The biaxial strain in the (0001) plane at which the Fermi velocity of PtSn (NiAs type) reaches 7.33 ×10⁵ m/s, within 0.09 ×10⁵ m/s, is determined from optB88-vdW calculations performed with VASP. No settings other than -3.6, -2.4, -1.2 and 0 % were available for the calculations.

The search is started at 0 %, where 9.01 ×10⁵ m/s is obtained. The value from the first run at an extreme setting was found to be too high, which left settings on one side only. -1.2 % was taken next and gave 8.76 ×10⁵ m/s. Since the target has not yet been reached, the setting is moved further in the same direction to -2.4 %, where 8.14 ×10⁵ m/s is obtained. A linear estimate from the last two runs places the target near -4.0 %, so the closest available setting, -3.6 %, is used next and yields 7.27 ×10⁵ m/s. The result falls within the tolerance, and the search was terminated at this point.

All runs described above are listed in the table below in the order in which they were performed.

| strain (%) | mean Fermi velocity (×10⁵ m/s) |
|---|---|
| 0 | 9.01 |
| -1.2 | 8.76 |
| -2.4 | 8.14 |
| -3.6 | 7.27 |